A target maximum atomic spin moment among crystals of two elements

Target: a maximum atomic spin moment of 1.612 μB, within 0.080 μB, among 10 crystals of two elements. Each candidate is calculated with LDA (VWN) in FLEUR MaX-R8.1, one after the other. These calculations start from structures relaxed with another method, PBEsol.

Values of the density of states near the Fermi level, known from earlier calculations, are available for every candidate:

| candidate | structure | DOS within 0.2 eV of the Fermi level (states/eV per atom) |
|---|---|---|
| Ni4N | Pm-3m | 1.58 |
| MnFe3 | P4/mmm | 1.12 |
| CoPt3 | Cu3Au type | 1.38 |
| GdN | rock salt | 0.06 |
| MnZn | CsCl type | 0.61 |
| Co2Cu | I4/mcm | 1.15 |
| Co3Pd | R-3m | 1.14 |
| FeCu | P4/mmm | 1.03 |
| Fe3W | Cu3Au type | 1.32 |
| Co3Pt2 | C2/m | 1.04 |

In crystals of two elements, the maximum atomic spin moment is mostly smaller when the density of states near the Fermi level is higher, as earlier results show. The search uses this trend to pick candidates.

For Co3Pd, the first candidate, the result is 1.740 μB. The result lies above the target. Next is Co2Cu, whose density of states near the Fermi level of 1.15 states/eV per atom is higher, and the calculation gives 1.634 μB. This crystal is the one that was looked for, and the search ends after two runs.